We want to find the biaxial strain in the (001) plane at which the volume per atom of Ge (diamond) reaches 24.71 Å³, within 0.04 Å³. We answer this with calculations using GFN1-xTB in tblite 0.8.0. The runs are limited to 0, +1.2, +2.4 and +3.6 %.

We start at 0 %. The result is 24.40 Å³. The value so far is too low. We know that stretching a crystal usually gives it more volume. So the next run used +1.2 %. It gave 24.69 Å³. That is close enough to the target of 24.71 Å³. The search stops here.